Using LAMMPS and Stillinger-Weber, the mean nearest-neighbour distance is calculated for candidates from a set of 15 crystals that contain mercury, one at a time, until a value within 0.010 Å of 2.558 Å is found.

Each candidate is listed with its mean atomic mass, which does not need to be calculated.

| candidate | structure | mean atomic mass (u) |
|---|---|---|
| CdHg3Se4 | R3m | 128.76 |
| Hg5TeSeS3 | R3m | 130.57 |
| ZnCd2HgSe2S2 | Aem2 | 89.11 |
| Hg6TeS5 | P3m1 | 124.29 |
| CdHgSeS | I-4m2 | 106.01 |
| Zn2Cd3Hg5Te10 | P1 | 137.35 |
| ZnHg3Te4 | P-4m2 | 147.19 |
| Zn5HgS6 | Pm | 59.99 |
| Cd3Hg5S8 | P3m1 | 99.79 |
| ZnCdHg3Te4Se | Cm | 136.89 |
| Hg3Se2S | P3m1 | 131.96 |
| ZnHg4Te5 | R3m | 150.57 |
| HgCdTe2 | I-42d | 142.05 |
| ZnCd2HgS4 | Cm | 77.38 |
| Zn3Cd2HgS6 | Pm | 67.83 |

For crystals that contain mercury, earlier results indicate that mean atomic mass and mean nearest-neighbour distance mostly rise together: a higher mean atomic mass goes with a larger mean nearest-neighbour distance. This relation is used to select candidates.

The search begins with ZnCdHg3Te4Se, which gives 2.674 Å.

To lower the result, Cd3Hg5S8 is chosen, whose mean atomic mass is lower (99.79 u). Its value is 2.531 Å.

Linear estimate: target at mean atomic mass ≈ 106.79 u. Nearest remaining candidate: CdHgSeS, mean atomic mass 106.01 u. Result: 2.561 Å.

This crystal meets the criterion, which concludes the search.